**Finding the biaxial strain in the (001) plane that gives Al4SbAs2P (Pm) a chosen minimum direct gap**

Our goal: tune the biaxial strain in the (001) plane until the minimum direct gap of Al4SbAs2P (Pm) comes to 1.342 eV, to within 0.020 eV. Each run is an HSE06@PBE calculation done in GPAW. The geometry of each crystal comes from an earlier relaxation with PBEsol. The settings we can run are -3, -2, -1 and 0 %, and those are the only ones available to us.

First we try -3 %. The result is 0.962 eV.

Starting at the edge of the available settings gave a value below what we want. Nothing lies past that edge, so the search can only continue inward, with -2 %. That run gives 1.112 eV.

From the last two runs, a linear estimate says about -0.5 %. We go to 0 %, as close as we can get, and the result is 1.329 eV.

This result is close enough to the target of 1.342 eV, which ends the search.